Finding the biaxial strain in the (001) plane that gives AlTlH4 (I4/mcm) a target minimum direct gap

The aim is to find the biaxial strain in the (001) plane at which AlTlH4 (I4/mcm) has a minimum direct gap of 0.848 eV, to within 0.020 eV. Calculations use HSE06 in VASP. The geometries used here come from a prior PBE relaxation. Calculations can be done at 0, +1.5, +3 and +4.5 % only.

The search begins at 0 %, which gives 0.643 eV. The first run was at an end of the available range, and the result came out too low. This leaves settings on one side only. The next choice is +1.5 %, which gives 0.740 eV. Drawing a straight line through the last two results gives about +3.2 %. At +3 %, the nearest setting, the result is 0.860 eV. The target is met within the tolerance, and the search is complete.